The aim here is to find the thickness of a film with (100) faces for which Cs2SnCl6 (Fm-3m) has a band gap of 2.986 eV, to within 0.020 eV. Calculations were carried out with GPAW at the PBE level. Runs are available at 3.8, 7.6, 11.4 and 15.2 Å and at no other settings.

At 15.2 Å, the calculated value is 2.644 eV.

Since the first run was made at an extreme setting and the value obtained was too low, the remaining settings all lie on one side. Of these, 11.4 Å is the next, and it gives 2.658 eV.

As the value moved towards the target without reaching it, we went on to 3.8 Å, where the result is 2.990 eV.

This lies within the tolerance, and the search ends here.